### Screening crystals that contain indium for a given shear modulus

Among 9 crystals that contain indium, a crystal is sought whose shear modulus is 28.52 GPa ± 2.00 GPa. Candidates are calculated one by one with PET-OMAD-S in UPET. Known mean nearest-neighbour distance of the candidates (earlier calculations):

```
candidate           mean nearest-neighbour distance (Å)
AlIn2As2P (P3m1)                                 2.5052
Sc6In2CN (Fm-3m)                                 2.4099
Zn2InAgSe4 (I-42m)                               2.4911
In4P3N (P-43m)                                   2.3443
In2CuAsS2 (I-4m2)                                2.4275
In3Ag12Au (Pmmm)                                 2.8871
In6AsP5 (Cm)                                     2.5515
ZnIn2SnN4 (Pm)                                   2.0699
Y2Sc4InN7 (Cm)                                   2.2483
```

In earlier results for crystals that contain indium, the shear modulus mostly falls as the mean nearest-neighbour distance rises: a larger mean nearest-neighbour distance goes with a lower shear modulus. The candidates are chosen accordingly.

Run 1: Y2Sc4InN7, 122.54 GPa. The result exceeds the target. The next candidate has a larger mean nearest-neighbour distance: In3Ag12Au (2.8871 Å), giving 29.11 GPa. This is the crystal sought. The search is complete after two runs.